**Searching crystals of three elements for a chosen transverse speed of sound**

Which of 10 crystals of three elements has a transverse speed of sound of 2.59 km/s, within 0.10 km/s? The transverse speed of sound is calculated for one candidate at a time with SevenNet-l3i5 in SevenNet. Before choosing, we collect what is already known. Earlier calculations provide the mean nearest-neighbour distance for each candidate:

| candidate | structure | mean nearest-neighbour distance (Å) |
|---|---|---|
| Cd4TeSe3 | P3m1 | 2.708 |
| Ti7NiSi8 | Pm | 2.462 |
| Mg4Cd3O7 | R-3m | 2.226 |
| ScInN2 | Pmm2 | 2.287 |
| Ni2SiGe | Pmn2_1 | 2.328 |
| CdSiSb2 | I-42d | 2.678 |
| HfGeO4 | I4_1/amd | 1.822 |
| NiPt2Sn | P4/mmm | 2.806 |
| Mg5Te4S | R3m | 2.707 |
| Si2CO6 | C2 | 1.491 |

To decide which candidate to try, we use what is known about crystals of three elements. Earlier results show that those with a larger mean nearest-neighbour distance mostly have a lower transverse speed of sound.

Candidate 1 is Cd4TeSe3, with a calculated transverse speed of sound of 1.52 km/s.

This is too low, so the next candidate should have a smaller mean nearest-neighbour distance. We take Ni2SiGe, whose mean nearest-neighbour distance is 2.328 Å. It gives 2.55 km/s.

No further crystals need to be checked, because this result is within the tolerance. This crystal is the one that was looked for.